The task was to find a crystal with a band gap of 1.9 eV, within 0.2 eV, among 15 crystals of space group R-3c that contain oxygen. Calculations used r2SCAN in Quantum ESPRESSO, one crystal after another. The crystal structures had been relaxed with PBEsol before these calculations.

The table below lists the known mean atomic mass of each candidate.

| candidate | mean atomic mass (u) |
|---|---|
| NaMoO3 | 33.39 |
| CdCO3 | 34.48 |
| ZnCO3 | 25.08 |
| Sc2O3 | 27.58 |
| LiNbO3 | 29.57 |
| LiNO3 | 13.79 |
| NaNO3 | 17.00 |
| Al2O3 | 20.39 |
| LiTaO3 | 47.18 |
| AgNO3 | 33.97 |
| YAlO3 | 32.78 |
| Sr3LiRuO6 | 42.44 |
| TaAgO3 | 67.36 |
| CaCO3 | 20.02 |
| LaAlO3 | 42.78 |

Among crystals of space group R-3c that contain oxygen, a higher mean atomic mass had mostly gone with a smaller band gap in earlier results. We used this to choose.

LiNO3 was calculated first. The band gap was 3.6 eV.

The result was above the target. We chose Sc2O3, whose mean atomic mass was higher at 27.58 u. It gave 4.9 eV.

Sc2O3 did not follow the rule. Its result moved away from the target. Mean atomic mass alone did not decide the outcome. We continued. To bring the value down, LiTaO3 is next, as its mean atomic mass is higher (47.18 u). The result is 3.4 eV.

A linear estimate placed the target at a mean atomic mass of about 66.78 u. Among the remaining crystals, TaAgO3 was closest at 67.36 u. It came out at 1.9 eV.

That result lay within the tolerance. This was the crystal looked for, found after four runs.